Matching a target band gap within crystals that contain platinum

Which of 14 crystals that contain platinum reaches a band gap of 1.8 eV within 0.1 eV? We answer this by calculating each candidate in turn with GLLB-SC in GPAW. A relaxation with r2SCAN+D3(BJ) precedes these calculations and fixes the structures.

The following table lists the mean atomic mass, known beforehand for every candidate.

| candidate | mean atomic mass (u) |
|---|---|
| ZrPtS4 (P2/m) | 69.09 |
| Zr2PtS6 (P-31m) | 63.32 |
| TiPt2Se4S2 (Cm) | 90.89 |
| HfPtSnS6 (Cm) | 76.07 |
| Zr4HfPtS12 (C2/m) | 62.40 |
| PtSnSe2S2 (P2/m) | 89.31 |
| PtSn3Se2S6 (Cm) | 75.13 |
| HfPtSe2S2 (Pm) | 99.27 |
| HfPtSe2S2 (P3m1) | 99.27 |
| PtSn2S6 (C2/m) | 69.43 |
| PtO2 (CdI2 type) | 75.69 |
| Hf2PtS6 (C2/m) | 82.71 |
| Pt2SnSe3S3 (P3m1) | 93.55 |
| HfPtS4 (C2/m) | 83.64 |

The choice follows a trend in earlier results for crystals that contain platinum: a higher mean atomic mass usually comes with a smaller band gap.

The search starts with HfPtSe2S2 (P3m1) and yields 1.1 eV. Since the value lies below the target, we choose a lower mean atomic mass and calculate Hf2PtS6 (82.71 u), which gives 1.9 eV. The search therefore ends with this crystal after two runs.